# The pressure at which KLaZr2O6 (I-42m) reaches a chosen mean nearest-neighbour distance

Using LDA in GPAW, we calculate the mean nearest-neighbour distance of KLaZr2O6 (I-42m) at several values of the pressure until it reaches 2.160 Å, within 0.001 Å. Here the available settings are 0, 1.5, 3 and 4.5 GPa, and results exist for no others.

The search opens with a run at 4.5 GPa, which gives 2.149 Å. As the value we have is too low, we use the fact that pressure usually brings the atoms closer together to decide where to go next. This points to 3 GPa, for which the calculation gives 2.154 Å.

A linear estimate based on the last two runs gives about 1.2 GPa. The nearest possible setting, 1.5 GPa, yields 2.160 Å. This is within the tolerance, so the search ends here after three runs.